The question was which of 9 crystals of space group I4/m has a volume per atom of 12.447 Å³, within 0.500 Å³. I calculated the volume per atom one candidate at a time with PBEsol in GPAW 26.7.0.

Below is the mean atomic mass of each candidate, which was known beforehand.

| candidate | mean atomic mass (u) |
|---|---|
| AlPd4 | 90.5 |
| VAu4 | 167.8 |
| Sr2CuSO6 | 36.7 |
| Sr2HfMnO6 | 50.5 |
| Sr2TiNbO6 | 41.2 |
| Ba2CaReS6 | 69.3 |
| Lu2YAlO6 | 56.2 |
| Pb5TeS4 | 129.2 |
| Ba2ZrHfO6 | 64.0 |

The guide here was a trend from earlier results for crystals of space group I4/m, in which a higher mean atomic mass mostly comes with a larger volume per atom.

1. Starting with Sr2CuSO6, I got a volume per atom of 10.973 Å³.
2. Too low, so I picked Sr2HfMnO6, whose mean atomic mass of 50.5 u is higher. Its result was 12.180 Å³.

That puts it within the tolerance, so I stopped the search with this crystal.